# Finding the share of Ge replaced by Si that gives ZnGeO3 (R3c) a target volume per atom

Goal: the share of Ge replaced by Si at which ZnGeO3 (R3c) has a volume per atom of 9.415 Å³, within 0.100 Å³. Calculations with MACE-MPA-0 in MACE. Runs are possible only at 0, 25, 75 and 100 %.

At 25 % the result is 9.645 Å³. The value is above target. One run does not show which way to go, so 75 % is tried next, giving 9.038 Å³. Between 25 % and 75 % the result crosses the target of 9.415 Å³, but both miss the tolerance, and there is no setting between them. Best result: 9.645 Å³, for 25 %. A straight line between the two reaches the target near 44 %.